# Al2Ru (I4/mmm): finding the right biaxial strain in the (001) plane for a target mean nearest-neighbour distance

Here's the question. At what biaxial strain in the (001) plane does the mean nearest-neighbour distance of Al2Ru (I4/mmm) reach 2.608 Å, within 0.002 Å? We answer it with MACE-MPA-0 calculations in MACE 0.3.16. The choices are -1, -0.5, 0, +0.5 and +1 %. Those are the only settings we can run.

Let's begin at -0.5 %. We get 2.584 Å. Our value is too low. Because stretching a crystal usually moves its atoms apart, the next step is 0 %. It gives 2.592 Å. Put a straight line through those two points. The target sits at roughly +1.00 %. We run +1 %, the nearest setting, and get 2.608 Å. Close enough to 2.608 Å. We can stop.